**Finding a crystal with the required mean nearest-neighbour distance among crystals that contain hafnium**

The mean nearest-neighbour distance is to be 2.5865 Å, within 0.0300 Å, for one of 10 crystals that contain hafnium. Candidates are calculated singly with MACE-MPA-0, using MACE. Known values of mean atomic mass for the candidates:

\begin{tabular}{lrr}
\hline
candidate & structure & mean atomic mass (u) \\
\hline
HfNi2Sn & Heusler & 103.6 \\
HfNbC2 & R-3m & 73.9 \\
CaHfAl2O6 & Imm2 & 36.9 \\
KLaHfRuO6 & F-43m & 55.4 \\
HfTa3Se7O & Pmm2 & 107.5 \\
HfSi4C5 & R3m & 35.1 \\
Hf2CS & P6\_3/mmc & 100.3 \\
Mg2ZrHf2TiO10 & Cm & 44.0 \\
ZrHfW4 & F-43m & 167.5 \\
HfTaSi2 & P4/mmm & 103.9 \\
\hline
\end{tabular}

Among crystals that contain hafnium, a higher mean atomic mass has mostly gone with a larger mean nearest-neighbour distance in earlier results, and we use this to choose. Starting with KLaHfRuO6, the calculated mean nearest-neighbour distance is 2.1691 Å. The value is too low. Moving to a higher mean atomic mass, HfTaSi2 (103.9 u) gives 2.6071 Å. This crystal therefore meets the requirement, which ends the search.